The following question is considered: which of 9 crystals that contain vanadium has a mean nearest-neighbour distance of 2.273 Å, within 0.030 Å? The mean nearest-neighbour distance is obtained with PBEsol in the unnamed code, one candidate after another.

The mean atomic mass of each candidate is already known and is listed in the table below.

```
candidate       mean atomic mass (u)
ScVCd (I4mm)                      69
VSe (WC type)                     65
BaSrVSbO6 (Pm)                    49
TaVS5 (P2/m)                      56
TaVMoP3 (P-6)                     70
VNiAg (Imm2)                      73
CsVF4 (P-62m)                     43
TaVO5 (I4mm)                      45
VSi4C5 (Imm2)                     22
```

Among crystals that contain vanadium, earlier results indicate that the mean nearest-neighbour distance is mostly larger where the mean atomic mass is higher. The candidates are selected with this in mind.

For the first candidate, VSi4C5, the calculation gives 1.892 Å. A crystal with a higher mean atomic mass is needed because the last value is too low. The choice falls on CsVF4 (mean atomic mass 43 u), which gives 2.108 Å. A straight line through the last two points meets the target at a mean atomic mass of about 59 u. The candidate nearest to this among those left is TaVS5 (56 u), which gives 2.290 Å. With this, the crystal that was sought has been found.